Problem: which of 8 crystals that contain oxygen has a band gap of 2.1 eV within 0.1 eV? The band gap is calculated one candidate at a time with PBE in GPAW. Structures: relaxed with LDA prior to these calculations.

Values of mean atomic mass, already known for all candidates, are as follows.

```
candidate   structure  mean atomic mass (u)
TiSnPb2O6      P4/mmm                  67.7
TaAlO4          I-4m2                  45.3
Na3TaSb2O9      P-3m1                  42.5
NbSnPb2O6      P4/mmm                  72.2
Al3InO6            R3                  29.2
AgBiO2           R-3m                  87.2
In2Cd3SnO8         Cm                  58.1
HfWO5            I4mm                  63.2
```

The choice is guided by earlier results for crystals that contain oxygen, in which a higher mean atomic mass was mostly accompanied by a smaller band gap.

NbSnPb2O6 is calculated first. Its band gap is 0.0 eV.

Too low. Next: Na3TaSb2O9, with a lower mean atomic mass (42.5 u). Result: 2.1 eV.

With 2.1 eV, Na3TaSb2O9 meets the target of 2.1 eV after two runs.